## Searching among crystals of two elements for a given minimum direct gap

The task is to find, among 13 crystals of two elements, a crystal whose minimum direct gap is 1.578 eV to within 0.300 eV. Each candidate is calculated in turn with G0W0@PBE, using VASP. The structures entering these calculations come from an earlier relaxation with r2SCAN. To guide the choice, the table below lists the mean atomic mass of each candidate, which is already known.

| candidate | structure | mean atomic mass (u) |
|---|---|---|
| ZrO2 | P4_2/mnm | 41.1 |
| Mg3Sb2 | P-3m1 | 63.3 |
| MgO | rock salt | 20.2 |
| SiC | wurtzite | 20.0 |
| Li3N | P6_3/mmc | 8.7 |
| AlF3 | ReO3 type | 21.0 |
| K2Te | antifluorite | 68.6 |
| FeAs2 | Pnnm | 68.6 |
| PbTe | rock salt | 167.4 |
| LiBr | rock salt | 43.4 |
| LiCl | rock salt | 21.2 |
| OsSi | P2_13 | 109.2 |
| CdSe | zinc blende | 95.7 |

Since earlier results for crystals of two elements show that those with a higher mean atomic mass mostly have a smaller minimum direct gap, we let the mean atomic mass guide our choice.

1. As a first candidate we take MgO, which gives 7.348 eV.
2. Too high. A crystal with a higher mean atomic mass should bring us closer, so we try CdSe with 95.7 u, which gives 1.215 eV.
3. Since we are below the target, the next candidate should have a lower mean atomic mass. We choose FeAs2, whose mean atomic mass is 68.6 u, and get 0.679 eV.
4. Against our expectation, the result for FeAs2 moved away from the target, a reminder that the mean atomic mass is only a rough guide. The search continues. Because the value is below the target, we look for a lower mean atomic mass and take Mg3Sb2 (63.3 u). Its result is 1.680 eV.

That makes this crystal the one sought, and no further candidates need to be checked.